### Search over biaxial strain in the (10-10) plane for a target mean nearest-neighbour distance of Ru (hcp)

Calculations with PW91 in SIESTA are used to find the biaxial strain in the (10-10) plane at which the mean nearest-neighbour distance of Ru (hcp) comes to 2.6172 Å, within 0.0020 Å. The runs are limited to -2.4, -1.6, -0.8 and 0 %, and no other settings can be calculated.

A first run was made at 0 %, giving 2.6650 Å. The value obtained so far is too high. Since stretching a crystal usually moves its atoms apart, the next run is made with -0.8 %, which gives 2.6490 Å.

A linear estimate from the last two runs places the target near -2.39 %. The closest available setting is -2.4 %, where 2.6171 Å was obtained. The value is accepted, since it falls within the tolerance of the target. The search ends after three runs.